Target: a band gap of 1.110 eV for CdCu2SiSe2S2 (Fmm2), within 0.006 eV. Setting varied: pressure. Method: r2SCAN in the unnamed code. Values are available at 0, 0.5, 1 and 2 GPa. Other settings have no entries.

The first run, at 0 GPa, gives 1.097 eV. At the end setting of the first run, the value was too low. So the search can only move one way. 1 GPa comes next, with a result of 1.153 eV.

The results at 0 GPa and 1 GPa bracket the target. We run at 0.5 GPa, which lies between them, and get 1.125 eV. There is no setting within the tolerance. The target, 1.110 eV, lies between the results for 0 GPa and 0.5 GPa. No other setting falls between these two. Of the two, 0 GPa is closer, with 1.097 eV. A linear estimate for the target is about 0.23 GPa.